The phonon-limited resistivity at 300 K across crystals that contain palladium and the search for a match

Among 14 crystals that contain palladium, we look for one with a phonon-limited resistivity at 300 K of 18.1 μΩ cm, within 0.6 μΩ cm, calculating the phonon-limited resistivity at 300 K with PBEsol in the unnamed plane-wave code for one candidate at a time. The following table collects the Drude plasma energy for each candidate, as obtained in earlier calculations.

| candidate | structure | Drude plasma energy (eV) |
|---|---|---|
| Au3Pd | I4/mmm | 7.192 |
| In4NiPd | P4/mmm | 7.310 |
| AuPd3 | Pmm2 | 4.901 |
| InAuPd2 | P-3m1 | 5.939 |
| PdW2B2 | Immm | 3.646 |
| InAu2Pd | I-4m2 | 7.151 |
| InCu4Pd | F-43m | 5.077 |
| AgPd | WC type | 6.445 |
| Pd4SiGe | P4/mmm | 6.685 |
| PdPtSn2 | P-3m1 | 7.154 |
| Na2PdH2 | I4/mmm | 2.507 |
| Hf2Pd | I4/mmm | 4.721 |
| In4AuPd | P4/mmm | 7.409 |
| NiAuPdSn | P3m1 | 4.758 |

Among crystals that contain palladium, a higher Drude plasma energy has mostly gone together with a lower phonon-limited resistivity at 300 K in earlier results. This trend guides which candidate we try next.

1. The search starts with AgPd, which gives 3.4 μΩ cm.
2. This is too low, so we turn to a crystal with a lower Drude plasma energy: PdW2B2, whose Drude plasma energy is 3.646 eV. It gives 30.4 μΩ cm.
3. A linear estimate from the two latest results points to a Drude plasma energy around 4.921 eV, and AuPd3 (4.901 eV) is the nearest candidate still left. It gives 18.4 μΩ cm.

That result lies within the tolerance, which makes this crystal the one sought. The search took three runs in total.